**Finding the thickness of a film with (100) faces that gives LiAl3 (I4/mmm) a chosen mean nearest-neighbour distance**

Our question is at what thickness of a film with (100) faces the mean nearest-neighbour distance of LiAl3 (I4/mmm) reaches 2.7595 Å, allowing a tolerance of 0.0010 Å. To answer it, we run calculations with PET-MAD-S 1.6 in UPET 0.3.1. Only 6.1, 8.1, 10.1 and 12.1 Å are available as settings for the runs, and any answer must be chosen from among them.

To get started, we calculate at 10.1 Å and obtain 2.7797 Å.

That lies above the target, and one run alone cannot tell us the direction. A second run at 6.1 Å gives 2.7590 Å.

The result lies within the tolerance, which means the search is finished. Reaching 2.7595 Å took two runs.